The aim is to find, among 12 crystals that contain magnesium, one with an elastic constant C33 of 89.8 GPa to within 3.0 GPa. Each candidate was calculated in turn with PET-OMAD-S in UPET 0.3.1.

Previous calculations provide the mean nearest-neighbour distance for every candidate, listed below.

| candidate | structure | mean nearest-neighbour distance (Å) |
|---|---|---|
| Mg2GePBr3 | P4/mmm | 2.7000 |
| MgZnGe2O6 | R3 | 1.9018 |
| MgCd2S3 | P3m1 | 2.4828 |
| MgCd2Se3 | P3m1 | 2.6029 |
| Mg2AlAuTe4 | I-42m | 2.6815 |
| CaMg2Sb2 | P-3m1 | 2.9136 |
| MgGeP2 | I-42d | 2.3812 |
| LiMg | WC type | 3.0742 |
| MgZn3HgS5 | R3m | 2.3513 |
| MgCu2SeS2 | P3m1 | 2.2995 |
| Mg5TeS4 | I4/m | 2.5404 |
| KLiMgTe2 | I-4m2 | 2.9920 |

The choice is guided by earlier results for crystals that contain magnesium: in these, a larger mean nearest-neighbour distance usually comes with a lower elastic constant C33.

For Mg2AlAuTe4, the first candidate, the elastic constant C33 is 55.1 GPa. The value is too low, so the next candidate, MgCd2S3, has a smaller mean nearest-neighbour distance (2.4828 Å). It yields 90.9 GPa. This meets the target of 89.8 GPa, so it is the crystal in question.